The volume per atom as a search criterion across crystals of space group P4/mmm

The goal is a volume per atom of 10.39 Å³, within 0.60 Å³. We test 12 crystals of space group P4/mmm one by one, using r2SCAN in VASP. The known mean atomic masses of the candidates are as follows.

| candidate | mean atomic mass (u) |
|---|---|
| HgSnSe2 | 119 |
| SrSc2HfO6 | 45 |
| CaSnSe2 | 79 |
| AlRu3W2 | 116 |
| BaTi2PbO6 | 54 |
| SrZr2PbO6 | 57 |
| Ca2ZrHfO6 | 45 |
| Ba3Ti2TaO9 | 56 |
| In2TeSe | 109 |
| HfTi2NbN4 | 53 |
| Ba2Ca2Zn3HgO8 | 55 |
| ZrTi2VN4 | 37 |

For crystals of space group P4/mmm, mean atomic mass and volume per atom mostly rise together in earlier results. A higher mean atomic mass therefore suggests a larger volume per atom.

The search begins with Ca2ZrHfO6, which gives 13.70 Å³. This is too high, so a crystal with a lower mean atomic mass is next: ZrTi2VN4, with 37 u. It gives 10.12 Å³. The tolerance is met. The search is complete after two runs.